The task is to find the strain along [001] under uniaxial stress for which the band gap of SiGe5N8 (Pm) equals 3.03 eV, allowing 0.01 eV. Runs are done with r2SCAN+D3(BJ)-ATM in the unnamed plane-wave code. We are restricted to -0.75, 0, +0.75 and +1.5 %. Any other setting cannot be run.

Starting at 0 % gives 3.13 eV.
That is above the target. With only one point the direction is unclear, so a second run at +1.5 %, giving 3.03 eV.
This is close enough to 3.03 eV, so the search ends here, after two runs.